Screening effective electron masses of crystals of space group P4/mbm

Using PBE in GPAW 26.7.0, candidates from 9 crystals of space group P4/mbm are calculated one after the other until one has an effective electron mass within 0.007 mₑ of 0.391 mₑ.

Previous calculations give these band gaps for the candidates.

```
candidate	band gap (eV)
Cs2HI	2.926
NaSbO3	0.643
GaTlTeSe	0.572
Na2HCl	2.783
Li2HCl	2.838
Ga2TeSe	0.331
CsPbI3	1.544
Rb2BrF	3.603
Cs2IF	3.121
```

Among crystals of space group P4/mbm, a larger band gap has mostly gone with a larger effective electron mass in earlier results, so the choice is made with that in mind. Ga2TeSe is calculated first and gives 0.305 mₑ. With the value too low, CsPbI3 comes next for its larger band gap of 1.544 eV, and it gives 0.197 mₑ. The result for CsPbI3 moved away from the target, against the rule of thumb, so band gap is not all that counts. The search goes on. With the value too low, Rb2BrF comes next for its larger band gap of 3.603 eV, and it gives 0.415 mₑ. The two most recent results, joined by a straight line, point to a band gap of roughly 3.376 eV. Cs2IF, with 3.121 eV, is the nearest remaining candidate, and its calculation gave 0.387 mₑ. That matches the target within tolerance, and the search ends with this crystal.